This entry records a search among 13 crystals of space group R3 for one with a minimum direct gap of 2.292 eV, within 0.200 eV. Candidates are calculated one after another with mBJ, using VASP. The geometries come from an earlier relaxation with PBE.

The table below gives the known mean atomic mass of every candidate.

| candidate | mean atomic mass (u) |
|---|---|
| Li2NbBiO6 | 41.18 |
| AlIn5N6 | 57.09 |
| TiBe2GeO6 | 23.45 |
| Y3AlO6 | 38.97 |
| GaIn2BiS6 | 70.07 |
| GaIn2BiSe6 | 98.22 |
| Li2NbSbO6 | 32.45 |
| LuAl2GaO6 | 39.47 |
| MgTi2ZnO6 | 28.14 |
| Li2NbAsO6 | 27.77 |
| Li2HfWS6 | 56.86 |
| Li2NbPO6 | 23.38 |
| LaFe2BiO6 | 55.56 |

For crystals of space group R3, previous results suggest that the minimum direct gap is mostly smaller when the mean atomic mass is higher, and the candidates are chosen with this in mind.

First, Y3AlO6 is calculated: 6.159 eV. As the result is too high, the search moves to a higher mean atomic mass, choosing GaIn2BiSe6 (98.22 u). This gives 1.451 eV. Too low, so GaIn2BiS6 is chosen next for its lower mean atomic mass of 70.07 u. Its result is 2.163 eV. This is the crystal being sought, so the search ends here.